## A crystal with a chosen band gap from among crystals of space group R3

This search covers 8 crystals of space group R3 and targets a band gap of 4.0 eV within 0.2 eV. The band gap is calculated for each candidate in turn, with SCAN in VASP. We used structures previously relaxed at the LDA level.

The mean atomic mass is already known for each candidate and is listed below.

| candidate | mean atomic mass (u) |
|---|---|
| Li2NbOsS6 | 48.94 |
| AlGa2InS6 | 47.36 |
| Li2NbOsSe6 | 77.08 |
| Ni4Si3Ge | 48.96 |
| ScAlGaInO6 | 35.25 |
| GaIn3O6 | 51.02 |
| Al3GaO6 | 24.67 |
| Li2NbOsO6 | 39.30 |

Earlier results for crystals of space group R3 show that those with a higher mean atomic mass mostly have a smaller band gap, which guides our choice among them.

The first result, for AlGa2InS6, is 1.6 eV. The result is below the target. Next is ScAlGaInO6, with a lower mean atomic mass of 35.25 u, giving 4.0 eV. With this result the crystal meets the target of 4.0 eV, and we stop after two runs.